# Finding the biaxial strain in the (0001) plane that gives Ga4Te2SeS (P3m1) a chosen density

At what biaxial strain in the (0001) plane does the density of Ga4Te2SeS (P3m1) reach 5.13 g/cm³, to within 0.01 g/cm³? We answer this with calculations using PBE+D3(BJ) in GPAW 26.7.0. The runs are restricted to -2.4, -1.2, 0, +1.2 and +2.4 %, and no other settings can be used.

Starting at −2.4 %, we obtain 5.21 g/cm³. At this stage the value is too high. We know that stretching a crystal usually lowers its density, so we move to −1.2 % and obtain 5.13 g/cm³. This is within the tolerance, so the search stops here.